For Ge3N4 (P31c), we look for the biaxial strain in the (0001) plane at which the density comes to 5.12 g/cm³ within 0.01 g/cm³. All runs use PBE and are done in VASP. Runs can be done at -2.4, -1.6, -0.8 and 0 %, but not at any setting in between or beyond.

At -1.6 %, the first result is 5.20 g/cm³. The value we have is too high, and we know that stretching a crystal usually lowers its density. That points us to -0.8 %. This run gives 5.14 g/cm³. The change helped, just not enough, so we push on to 0 %. The result there is 5.09 g/cm³. The search ends without a match. The neighbouring settings -0.8 % and 0 % give results on either side of 5.12 g/cm³, and neither falls within the tolerance. Closest is -0.8 %, at 5.14 g/cm³. Drawing a straight line between them puts the target at roughly -0.48 %.